Find the share of N replaced by P for which the mean nearest-neighbour distance of RbTiCuN2 (P-4m2) equals 2.2215 Å, within 0.0020 Å. The calculations use MACE-MPA-0 and run in MACE. The allowed settings are 0, 25, 50, 75 and 100 %. We cannot run a calculation at any other setting.

First, a run at 0 %. This gives 2.2149 Å. Since the first run sits at the end of the range and gives a value that is too low, only one direction is open. We try 50 %. This gives 2.2927 Å. Now the target is bracketed by 0 % and 50 %. A run at 25 % gives 2.2201 Å. This is within the tolerance, so the search ends. If we interpolate between the runs, the value 2.2215 Å lies at about 25.5 %.